# Screening crystals of two elements for a target density

Calculations with PBE in VASP are carried out on 17 crystals of two elements, one at a time, to find one with a density of 9.33 g/cm³, within 0.40 g/cm³. The following table lists the candidates and their known mean atomic mass.

| candidate | structure | mean atomic mass (u) |
|---|---|---|
| SnSe | I4/mcm | 99 |
| Pt2I | I4/mmm | 172 |
| TiTa | P4/mmm | 114 |
| Li7S | R3m | 10 |
| ZrSi7 | P4/mmm | 36 |
| CsH5 | P-6m2 | 23 |
| Si5O | P-6m2 | 26 |
| CdSe | P2_12_12_1 | 96 |
| ZrO | P6_3mc | 54 |
| Hg2Si | antifluorite | 143 |
| Si2B3 | Cmcm | 18 |
| BP | Pmma | 21 |
| BeH4 | P4/mmm | 3 |
| Al5Cl | F-43m | 28 |
| HfB4 | R-3m | 44 |
| Sn2C | I4/mcm | 83 |
| IrB3 | P6_3/mmc | 56 |

Among crystals of two elements, a higher mean atomic mass has mostly been found together with a higher density in earlier results, and the search is directed accordingly.

1. Si2B3 is taken as the first candidate. The calculated density is 3.07 g/cm³.
2. The value lies below the target. The search therefore moves to SnSe, whose mean atomic mass of 99 u is higher, and obtains 3.62 g/cm³.
3. Since the result falls short of the target, the next candidate should have a higher mean atomic mass. Hg2Si, at 143 u, is selected and yields 9.97 g/cm³.
4. The value lies above the target. The search therefore moves to TiTa, whose mean atomic mass of 114 u is lower, and obtains 9.70 g/cm³.

With this result the search is complete after four runs. The crystal matches 9.33 g/cm³ within the tolerance.